**Setting the volume per atom of SiO2 (P6_422) through the strain along [11-20] under uniaxial stress**

The question is at which strain along [11-20] under uniaxial stress the volume per atom of SiO2 (P6_422) reaches 14.31 Å³, within 0.01 Å³. I answer it with Tersoff calculations in LAMMPS 22 Jul 2025. Keep in mind that the setup allows -1, -0.5, 0, +0.5 and +1 % and nothing else.

The first result, at 0 %, is 14.28 Å³. The value so far is too low. Since stretching a crystal usually gives it more volume, I move to +0.5 %, which gives 14.30 Å³. This lies within the tolerance, so I stop the search.